Effect of thickness of a film with (11-20) faces on the ionisation energy of KBrO3 (R3m)

Calculations with PBEsol+D3 in SIESTA were run to find the thickness of a film with (11-20) faces that brings the ionisation energy of KBrO3 (R3m) to 6.428 eV, within 0.008 eV. Geometries come from an earlier relaxation with r2SCAN. For this search, the permitted settings are 8.9, 11.8, 14.8 and 17.8 Å and no others.

At 8.9 Å, the first run gives 6.481 eV.

Because the opening run already used the outermost setting and came out too high, the search could move in one direction only. The next run used 11.8 Å, with the result 6.424 eV.

The target of 6.428 eV is met within the tolerance, and no further runs are needed.